I searched 10 crystals that contain tin for a density of 12.74 g/cm³, allowing 0.20 g/cm³. The calculations were made with PET-OMAD-S in UPET, one candidate after another. The mean atomic mass is already known for every candidate and is listed below:

| candidate | structure | mean atomic mass (u) |
|---|---|---|
| Ge3SnTe4 | Cm | 105.9 |
| YAuSn | half-Heusler | 134.9 |
| Hf3SnS8 | I-42m | 75.9 |
| SnSiO4 | Pc | 35.1 |
| Sr3Hf2SnO9 | P-3m1 | 58.8 |
| Nb2Ge2SnC | I-4m2 | 77.0 |
| Li2ZnSnS4 | I-42m | 40.8 |
| GeSn | Pmma | 95.7 |
| Ir5Sn7 | I4mm | 149.3 |
| Mg2SiSnAs4 | I-4 | 61.9 |

The search was guided by a trend seen in earlier results for crystals that contain tin, namely that a higher mean atomic mass mostly comes with a higher density. The first calculation, for Li2ZnSnS4, gave 3.27 g/cm³. That is too low, so I took a crystal with a higher mean atomic mass next: Ir5Sn7, with a mean atomic mass of 149.3 u. It gave 12.60 g/cm³. At 12.60 g/cm³, Ir5Sn7 meets the target of 12.74 g/cm³, and no further runs were needed after two runs.